## Matching a formation energy specification within crystals that contain indium

Question: which of 11 crystals that contain indium has a formation energy of -1.38 eV/atom, within 0.04 eV/atom? The formation energy is calculated for one candidate at a time with PBEsol in Quantum ESPRESSO. The table below lists the volume per atom of each candidate, taken from earlier calculations.

```
candidate      structure  volume per atom (Å³)
GaIn2Sb3            P3m1                32.645
InCu3Rh2O6          C2/m                12.163
InSb         zinc blende                34.645
Ga3InAs2P2            Cm                22.628
InFe3O6               R3                10.438
In2Pd       antifluorite                21.306
ScInN2              Pmmn                11.827
AlGaIn2P4             Cm                22.708
In5As3N2              C2                22.085
AlIn7Sb7As            Pm                32.995
In4SbP2N              Cm                24.372
```

Within crystals that contain indium, the volume per atom and the formation energy have tended to rise together: those with a larger volume per atom mostly have a higher formation energy. This informs the choice. First up is AlIn7Sb7As, at -0.08 eV/atom. Next, InFe3O6, picked for its smaller volume per atom of 10.438 Å³ because the last value was too high. It returns -1.38 eV/atom. Since this crystal fits, the search stops after two runs.